Goal: find the share of Ga replaced by In that brings the mean nearest-neighbour distance of GaS (R-3m) to 2.4399 Å within 0.0100 Å, using r2SCAN+D3(BJ) calculations in VASP 6.6.1. Only the following settings can be run: 0, 25, 50, 75 and 100 %.

A first calculation at 25 % yields 2.3516 Å. The result lies below the target. To see which way the value moves, I made a second run at 50 %. It comes out at 2.3680 Å. That step went the right way but not far enough, so I moved on to 100 %. It gives 2.5221 Å. The straight line through the last two results meets the target at about 73 %. At 75 %, the closest setting, the result is 2.4455 Å. With 2.4455 Å at 75 %, the target of 2.4399 Å is met.